Here we search among 11 crystals that contain magnesium for one with a minimum direct gap of 0.48 eV, within 0.10 eV. Each candidate is calculated in turn with revTPSS in VASP 6.6.1. Before these calculations, the structures were relaxed with a different method, r2SCAN.

The table below lists the known mean atomic mass of each candidate.

| candidate | structure | mean atomic mass (u) |
|---|---|---|
| MgAl2C2 | P-3m1 | 20 |
| MgS | P6_3mc | 28 |
| Mg5ZnO6 | P4/mmm | 24 |
| MgZn3Cd4O8 | Pm | 50 |
| Mg3SiGe2N6 | C2/m | 28 |
| MgHgTe2 | R3m | 120 |
| Mg2Cd4Se3S3 | P3m1 | 69 |
| Mg3Zn5S8 | Pm | 41 |
| Mg2Cd3Te5 | R3m | 102 |
| Mg5CdO6 | P4/mmm | 27 |
| MgCdSeS | Pmm2 | 62 |

Within crystals that contain magnesium, earlier results show the mean atomic masses and minimum direct gaps mostly moving in opposite directions, with a higher mean atomic mass usually meaning a smaller minimum direct gap. This is what guides our choice.

For the first candidate, Mg2Cd3Te5, the calculation gives 1.37 eV. The value is too high. MgHgTe2 has a higher mean atomic mass, namely 120 u, so it comes next, giving 0.42 eV. This crystal meets the target of 0.48 eV within the tolerance, which ends the search after two runs.